Which of 10 crystals of space group Pmma has a minimum direct gap of 2.593 eV, to within 0.100 eV? The minimum direct gap is calculated for one candidate at a time, with r2SCAN in GPAW 26.7.0.

The following table gives the known mean atomic mass for each candidate.

| candidate | mean atomic mass (u) |
|---|---|
| AgHgSI | 117 |
| LuHfNO2 | 80 |
| Ba2SO | 81 |
| HfTiO4 | 48 |
| YHfNO2 | 63 |
| NaLaZr2O6 | 44 |
| SiGeO4 | 27 |
| LuZrNO2 | 62 |
| ZrTiO4 | 34 |
| TiSiO4 | 23 |

Earlier results for crystals of space group Pmma show that those with a higher mean atomic mass mostly have a smaller minimum direct gap, and we use this to guide the choice.

The search begins with LuHfNO2, for which the result is 1.708 eV.

This is too low, so the next candidate should have a lower mean atomic mass: LuZrNO2, with 62 u. It gives 1.669 eV.

The rule of thumb fails here: LuZrNO2 lies further from the target than before. The mean atomic mass is not all that counts, and the search continues. Since the value is too low, we try NaLaZr2O6, whose mean atomic mass is lower at 44 u. The result is 4.219 eV.

A straight line through the last two results puts the target at a mean atomic mass of about 55 u. Of the remaining candidates, HfTiO4 comes nearest (48 u), and it gives 2.651 eV.

That matches the target of 2.593 eV within the tolerance, and the search is complete after four runs.